Which of 15 crystals that contain tantalum reaches a density of 10.45 g/cm³, within 0.20 g/cm³? To answer this, I computed the density of one candidate at a time with MACE-MPA-0 in MACE 0.3.16. The mean atomic mass of each candidate is already known and is listed in the table below.

| candidate | mean atomic mass (u) |
|---|---|
| Ta2ZnCdO7 (Imma) | 59.24 |
| Y3Sc3Ta2O14 (C2) | 44.89 |
| TaV4C5 (I4/mmm) | 44.48 |
| TaNbN2 (Pc) | 75.47 |
| TaBiSb2O10 (Pm) | 56.67 |
| TaMo5 (P4/mmm) | 110.12 |
| TiTaSi2Ge2 (F222) | 71.71 |
| TaNb3P4 (Imm2) | 72.95 |
| TiTa2VC2 (P3m1) | 80.79 |
| TiTaN (Cmmm) | 80.94 |
| TiTaZnSi (Fmmm) | 80.57 |
| TaMo2N3 (P-62m) | 69.15 |
| CaLi4Ta4PbO14 (Cmmm) | 50.95 |
| TaNb2VO10 (Pm) | 41.26 |
| Ba2TaBiO6 (Amm2) | 76.06 |

For crystals that contain tantalum, previous results indicate that the density is mostly higher when the mean atomic mass is higher. This guided my selection.

My first calculation was for TaMo5, giving 11.38 g/cm³.

This is too high, so I turned to a crystal with a lower mean atomic mass: TiTaN, whose mean atomic mass is 80.94 u. It gave 10.34 g/cm³.

With this result inside the tolerance, I identified this crystal as the one sought.